The mean nearest-neighbour distance of BaCaTi2O6 (P4/mmm) depends on the shear strain between [110] and [001]. The aim is a value of 2.098 Å, within 0.001 Å. The runs use rigid-ion Morse in LAMMPS 22 Jul 2025. Calculations are available only at 0, +1.8, +3.6 and +5.4 %.

The starting point is 0 %. There the value is 2.106 Å.

The first run used an extreme setting. Its value was too high. Only settings on one side remain. The next run uses +3.6 %. It gives 2.100 Å.

A linear estimate gives about +4.8 %. The run is made at +5.4 %, as close as the settings allow. The result is 2.098 Å.

This value is close enough to the target. The search is complete.